Calculations at the PBEsol level in GPAW are used here to find at which biaxial strain in the (0001) plane the density of MgGeN2 (P3m1) equals 4.360 g/cm³, within 0.007 g/cm³. At present, the calculations can be carried out at -0.75, 0, +0.75 and +1.5 % only.

The search begins at 0 %, which gives 4.311 g/cm³. Our value at this stage is too low, and stretching a crystal usually lowers its density. The next setting is therefore -0.75 %, with a result of 4.361 g/cm³. Being within the tolerance, this result concludes the search. An interpolation between the runs gives about -0.735 % for exactly 4.360 g/cm³.